**Target elastic constant C33 within a set of crystals that contain titanium**

Goal: find which of 13 crystals that contain titanium has an elastic constant C33 of 215.3 GPa, within 10.0 GPa. Candidates are calculated one at a time with PBEsol in the unnamed code.

Earlier calculations have already provided the formation energy of every candidate:

```
candidate,structure,formation energy (eV/atom)
Zr2TiN,P6_3/mmc,-0.9041
TiV2N,P4/nmm,-0.9896
Ti3N,P6_322,-1.0822
TiTaAlW,P4mm,-0.2221
TiTa2NbGe4,I-4m2,-0.1612
TiTaAl5Mo,P4/mmm,-0.2559
Ti3MoN4,P-6m2,-1.4176
TiTaAl2,I4/mmm,-0.3342
TiAl5Rh,P4/mmm,-0.5529
TiAlAg,I4mm,-0.2412
Ti2NiMo,P4/mmm,-0.2872
ZrTiZn2O6,R3,-2.5112
HfTi4N4,I4/m,-1.7717
```

For crystals that contain titanium, earlier results link a higher formation energy mostly to a lower elastic constant C33. The next candidate is chosen accordingly.

The first candidate is TiAlAg, with an elastic constant C33 of 165.6 GPa. Below target. The next candidate, TiAl5Rh, has a lower formation energy of -0.5529 eV/atom and gives 221.0 GPa. With the target, 215.3 GPa, met, this is the crystal sought. The search ends after two runs.